## Selecting a crystal from films with (001) faces by its ionisation energy

In this protocol the ionisation energy of 12 films with (001) faces is calculated one crystal after the other with HSE06@PBE in GPAW 26.7.0 until one of them reaches 4.7 eV within 0.2 eV. The geometries entering the calculations had been obtained earlier by relaxation with r2SCAN. Values of the band gap from earlier calculations are available for all candidates and are listed below.

| candidate | crystal structure | film | band gap (eV) |
|---|---|---|---|
| NaBF4(001) | Cmcm | 13.7 Å | 10.071 |
| AgReO4(001) | I4_1/a | 11.3 Å | 3.723 |
| PbSe(001) | rock salt | 12.4 Å | 1.431 |
| AlN(001) | rock salt | 10.1 Å | 4.454 |
| Al2Ge2O7(001) | C2/c | 4.6 Å | 5.145 |
| ZnF2(001) | rutile | 6.3 Å | 6.280 |
| AlGaS3(001) | C2/m | 13.5 Å | 2.649 |
| HfO2(001) | Pnma | 13.0 Å | 5.500 |
| Na4ZnCdS4(001) | I222 | 21.8 Å | 3.096 |
| PbTe(001) | rock salt | 19.3 Å | 1.343 |
| MgZnO2(001) | – | 8 Å, Zn at the surface | 3.132 |
| CsI3(001) | Pnma | 5.0 Å | 3.017 |

The choice of candidate follows a trend seen in earlier results for films with (001) faces: where the band gap is larger, the ionisation energy is mostly higher as well.

The search starts with ZnF2(001), whose ionisation energy is calculated to be 10.0 eV. Since the result lies above the target, we turn to a crystal with a smaller band gap, namely PbTe(001) at 1.343 eV. It gives 4.8 eV. The search thus ends with PbTe(001), whose value of 4.8 eV meets the target within the tolerance. It took two runs.